# Zn3Hg2Te4Se (Imm2): volume per atom controlled by biaxial strain in the (001) plane

Question: at which biaxial strain in the (001) plane does the volume per atom of Zn3Hg2Te4Se (Imm2) reach 28.98 Å³, within 0.06 Å³? Calculations with LDA in VASP 6.6.1 answer it. Runs are possible only at the following settings: -3, -1.5, 0, +1.5 and +3 %.

The first run, at −3 %, gives 27.81 Å³. The result so far is too low. As stretching a crystal usually gives it more volume, the search moves to −1.5 %, which yields 28.16 Å³. By a straight line through the last two points, the target lies at about +2.0 %. +1.5 % is nearest and gives 28.76 Å³. Drawing a straight line through the last two results puts the target near +2.6 %. The run at +3 %, the nearest setting, gives 29.01 Å³. This matches the target of 28.98 Å³ within the tolerance, so the search ends after four runs.